**Finding the strain along [11-20] under uniaxial stress that gives InGaZnO4 (R3m) a wanted volume per atom**

At which strain along [11-20] under uniaxial stress does the volume per atom of InGaZnO4 (R3m) reach 11.554 Å³, within 0.010 Å³? This is answered with r2SCAN calculations in the unnamed code. The calculations are limited to -4.5, -3, -1.5 and 0 %, and no other settings are possible.

The first run, at 0 %, gives 11.645 Å³. So far the result is too high. From physics we know that stretching a crystal usually gives it more volume. Following that, the next run is at -1.5 %, which gives 11.590 Å³. From the last two results, a straight line meets the target at roughly -2.5 %. The run at -3 %, the closest available, gives 11.529 Å³. The search ends without a match. The target 11.554 Å³ lies between the results for -3 % and -1.5 %, which are neighbouring settings, but neither result is within the tolerance. The closer one is -3 %, with 11.529 Å³. A straight line between the two results reaches the target at about -2.4 %.